Biaxial strain in the (001) plane needed to reach a target volume per atom for CdGeAs2 (I-42d)

Using CP2K with LDA, we look for the biaxial strain in the (001) plane at which the volume per atom of CdGeAs2 (I-42d) comes to 24.557 Å³, to within 0.030 Å³. Sampling is restricted to -0.75, 0, +0.75 and +1.5 %, with nothing in between.

A first calculation at 0 % returns 24.329 Å³. It is known that stretching a crystal usually gives it more volume. With the current value too low, that points to +0.75 %, and the run there gives 24.475 Å³. By a linear estimate, the target lies at about +1.17 %. Running at the nearest setting, +1.5 %, yields 24.611 Å³. No setting meets the tolerance. The neighbouring settings +0.75 % and +1.5 % bracket the target of 24.557 Å³, but neither result lies close enough. Closest is +1.5 %, at 24.611 Å³. A straight line between the two results reaches the target at about +1.20 %.